We determine, with PBE in SIESTA 5.4.2, the share of Pd replaced by Ni at which Ti5Pd3Si8 (Pm) attains a mean nearest-neighbour distance of 2.4079 Å to within 0.0040 Å. The accessible settings are restricted to 0, 33.3, 66.7 and 100 %.

We begin at 33.3 % and obtain 2.4734 Å. The result lies above the target. To find the direction, we calculate at 100 % and obtain 2.4100 Å. With this result within tolerance, the search for 2.4079 Å ends.